We want the strain along [11-20] under uniaxial stress at which KScTeS (R3m) has a uniaxial stress of 0.9 GPa, to within 0.1 GPa, and we find it with MACE-MPA-0+D3(BJ) calculations in MACE. Runs are possible at -1.5, -0.75, +0.75 and +1.5 %, and at no other settings.

To begin with, a run at +0.75 % gives 0.5 GPa. Physics gives a clear hint here, since more stretching needs more tensile stress. As the value so far is too low, the next step is +1.5 %, which yields 0.9 GPa. That is close enough, and the search ends.